Target: a maximum zone-centre phonon frequency without LO shift of 181.2 cm⁻¹, within 20.0 cm⁻¹, among 11 crystals that contain silver. Candidates were calculated one by one with MACE-MPA-0 in MACE 0.3.16.

The mean atomic mass is already known for each candidate:

```
candidate,mean atomic mass (u)
Ag2PbTe3 (Cc),134
CsAgH4SO5 (Cm),30
TiCuAgW (P4mm),101
LiAgIr2O6 (R3),60
TaAlCuAg (F-43m),95
InTl2AgCl6 (P-3m1),84
SrNiAgAs2 (I-4m2),81
Li3Ag3AsN (P3m1),54
Cd2AgH3O (P4/mmm),50
Cu2AgRu (P4/mmm),84
InAgO (P4_222),80
```

For crystals that contain silver, earlier results show that a higher mean atomic mass mostly goes with a lower maximum zone-centre phonon frequency without LO shift. The choice of candidate follows this.

First up is Cd2AgH3O: its maximum zone-centre phonon frequency without LO shift comes out at 753.3 cm⁻¹.

The result is above the target, so we moved to LiAgIr2O6, whose mean atomic mass is higher at 60 u. It gives 558.0 cm⁻¹.

Linearly, the target should lie at a mean atomic mass of about 79 u. The nearest remaining crystal is InAgO (80 u), which gives 502.6 cm⁻¹.

Above the target, hence a higher mean atomic mass: TaAlCuAg, with 95 u, gives 253.1 cm⁻¹.

The last two results, taken on a straight line, point to a mean atomic mass near 99 u. Next is TiCuAgW, closest at 101 u. It gives 188.2 cm⁻¹.

This meets the target of 181.2 cm⁻¹, so it is the crystal in question.